This search looks for the strain along [0001] under uniaxial stress that brings the transverse strain of Zr3TaAl2C2 (P3m1) to 0.29 % within 0.05 %. All runs use CHGNet 0.3.0 in the chgnet package. Only the settings -1.5, -0.75, +0.75 and +1.5 % were available for the runs.

At +1.5 %, the first run yields -0.51 %.

It is known that a crystal that is stretched in one direction usually shrinks across it. With the current value too low, this points to -0.75 %, and the result there is 0.26 %. Here the target of 0.29 % is met within the tolerance, after two runs in total.